Target: volume per atom of 13.0 Å³, within 0.5 Å³, among 9 crystals of space group Cm. Method PBEsol, program VASP, one candidate per run. The mean atomic mass, already known, is listed for each candidate:

```
candidate,mean atomic mass (u)
BePb4SeS4,104.50
CaMg2ZnCd2O6,39.57
ZnHgS2,82.52
GaIn5As3P3,80.13
Ga5InAs6,76.08
HfSiC2,57.65
Al5Sb2As3,60.32
HfVO4,48.90
Al2In4As3P3,69.24
```

Among crystals of space group Cm, earlier results indicate that a higher mean atomic mass mostly goes with a larger volume per atom. The choice of candidates was guided by this.

First run, Al2In4As3P3: volume per atom 24.9 Å³. Above target, hence a candidate with a lower mean atomic mass: HfVO4 (mean atomic mass 48.90 u) gives 12.9 Å³. With this result the search ends, since this crystal is the one being looked for.